For GaInAs2 (Cm), a volume per atom of 25.62 Å³ is wanted, with a tolerance of 0.01 Å³. The strain along [010] under uniaxial stress is changed from run to run, and the volume per atom is calculated each time with PBEsol in Quantum ESPRESSO. For this question, the settings at which runs can be carried out are 0, +0.8, +1.6 and +2.4 %, and no others.

At 0 %, the first run gives 25.37 Å³. The result obtained so far is too low. This can be corrected by using the fact that stretching a crystal usually gives it more volume. On that basis +1.6 % is chosen, giving 25.54 Å³.

If a straight line is drawn through the last two results, the target is reached at about +2.35 %. The run is made at the nearest available setting, +2.4 %, and gives 25.62 Å³. This is within the tolerance, so the search is complete.